To determine the biaxial strain in the (001) plane that gives TiSiO4 (Cmmm) an in-plane stress of 5.58 GPa (within 1.00 GPa), I performed calculations with PET-MAD-S 1.6 in UPET. Calculations are available only at the following settings: -3, -1.5, +1.5 and +3 %.

The run at −1.5 %, with which I began, gives −7.23 GPa. The value so far is too low. Since more stretching needs more tensile stress, I move to +1.5 %, which gives 6.23 GPa. With this result inside the tolerance, no further runs are needed. The search took two runs. Interpolation between the calculated points places exactly 5.58 GPa at approximately +1.36 %.